**Screening crystals that contain iodine by density**

We search 16 crystals that contain iodine for a density of 4.38 g/cm³, allowing 0.10 g/cm³. One candidate at a time is calculated with PET-MAD-S 1.6+D3(BJ) in UPET 0.3.1. The following table gives the known mean atomic mass for every candidate.

```
candidate  structure  mean atomic mass (u)
ZrPI            P3m1                    83
ZnI2       CdI2 type                   106
As2SeSI2      Pmn2_1                    86
YSbI6             R3                   122
KYI2F2           R3m                    70
Cs2AgSbI6      Fm-3m                   126
CuAuIBr         P3m1                   117
Bi2IBr            Cm                   156
BeIBr           Ima2                    72
Rb2PtI6        Fm-3m                   125
Sb4SeS3I4         Pm                    97
SnPI              Cm                    92
SnPb3I8         P2/m                   146
Ca4CI4        I4/mmm                    76
CdHgI4          C2/m                   137
MgZn3I8        P-3m1                   103
```

Earlier results hold a useful trend for crystals that contain iodine. Their densities mostly rise with their mean atomic masses, so a higher mean atomic mass points to a higher density, and this guides the choice.

The calculation for MgZn3I8, the first candidate, gives 5.34 g/cm³. This is too high, so the next candidate has a lower mean atomic mass: Ca4CI4, at 76 u. It gives 4.35 g/cm³. This crystal is the one sought, and the search ends.